Which strain along [110] under uniaxial stress gives GaN (zinc blende) a volume per atom of 11.331 Å³, to within 0.007 Å³? We find out by calculating with PBEsol in Quantum ESPRESSO. We can only run calculations at -2.4, -1.6, -0.8 and 0 %, so those are the settings we have to work with.

Running first at 0 %, we get 11.378 Å³. Right now we are too high. Here the physics helps: stretching a crystal usually gives it more volume. That points us to -0.8 %, which gives 11.333 Å³. Close enough: the result sits within the tolerance, so the search ends here.